We look for the share of P replaced by Br at which the distance to the site's neighbours of ZnSnP2 (I-42d) reaches 2.428 Å, within 0.020 Å, using PBEsol in the unnamed code. The available settings are 0, 5, 12.5 and 25 %, and runs are limited to these.

The first run, at 5 %, gives 2.798 Å.

The value is above the target. With only one point, the direction is unclear, so we try 0 % and get 2.440 Å.

The target of 2.428 Å is thus met within the tolerance after two runs.